# Finding the biaxial strain in the (100) plane that gives AlNi2Sb (P4mm) a chosen in-plane stress

For AlNi2Sb (P4mm), we search for the biaxial strain in the (100) plane that brings the in-plane stress to −3.887 GPa, accepting any result within 0.300 GPa. All runs use MACE-MPA-0 in MACE. Runs are available at -3, -1.5, +1.5 and +3 % and at no other settings.

The first run, at −1.5 %, gives −1.500 GPa. The value obtained so far is too high. Since more stretching needs more tensile stress, the next run uses −3 %, which gives −3.744 GPa. The result is close enough to the target of −3.887 GPa, and no further runs are needed.